To find a band gap of 1.4 eV, within 0.2 eV, among 16 crystals that contain fluorine, I ran PBE calculations in Quantum ESPRESSO for one candidate after another. From earlier calculations, the formation energy is already available for all candidates:

| candidate | structure | formation energy (eV/atom) |
|---|---|---|
| Cs2GaTlCl3F3 | R3m | -1.74 |
| CaPdF6 | R-3 | -2.29 |
| CsPbIF2 | Pmmm | -2.05 |
| CaLiAlF6 | P-31c | -3.63 |
| LiAgF2 | Pmn2_1 | -1.93 |
| MgZnF4 | Cmmm | -2.91 |
| PdF2 | I4_1/amd | -0.99 |
| NaTiTlF6 | F-43m | -2.99 |
| K2InCoF6 | Fm-3m | -2.25 |
| SrPbF4 | R-3m | -3.16 |
| MgCuF4 | Cmmm | -2.47 |
| Ba3Mg2HgB3O9F3 | R3 | -2.70 |
| NaMnF3 | cubic perovskite | -2.43 |
| MgPdPt2N3F3 | Pm | -0.48 |
| CsK3F4 | Pm-3m | -2.66 |
| CsPbF3 | R3c | -2.53 |

For crystals that contain fluorine, previous results indicate that the formation energy and the band gap tend to move in opposite directions: where the formation energy is higher, the band gap is mostly smaller. This informs the order of candidates. The calculation for MgZnF4, the first candidate, gives 4.9 eV. The value is too high. Moving to a higher formation energy, the next candidate was Cs2GaTlCl3F3, with -1.74 eV/atom, and it gave 1.3 eV. The result agrees with 1.4 eV, which identifies this crystal as the one sought.